# Search among crystals that contain cadmium for a specified band gap

Which of 10 crystals that contain cadmium has a band gap of 0.893 eV, within 0.060 eV? To answer this, candidates are calculated one after another using LDA in GPAW 26.7.0. The crystal structures were relaxed beforehand with PBEsol, a different method from the one used for the values here.

For each candidate, the mean atomic mass is available in advance, as follows.

| candidate | mean atomic mass (u) |
|---|---|
| Cd2SeS (R-3m) | 83.96 |
| MgZn2CdTe4 (Pm) | 97.23 |
| CdSn2Pb3Te6 (Cmmm) | 144.75 |
| Mg2ZnCdTe4 (Cm) | 92.10 |
| MgCd2S3 (I-4m2) | 57.55 |
| Rb2CdSe2O6 (R-3m) | 48.84 |
| AlCd2AgTe4 (I-42m) | 108.76 |
| Cd8Te7S (Pmmm) | 114.03 |
| Cd4Te3Se (P-4m2) | 113.93 |
| CdSiTeC (P3m1) | 70.03 |

Among crystals that contain cadmium, a higher mean atomic mass has mostly gone with a smaller band gap in earlier results. This trend is used to choose which candidate to try.

The search starts with Cd4Te3Se, which gives 0.410 eV. The result lies below the target. The next choice, MgZn2CdTe4, has a lower mean atomic mass of 97.23 u and gives 0.885 eV. That matches the target of 0.893 eV to within tolerance, so this crystal is the one sought, found after two runs.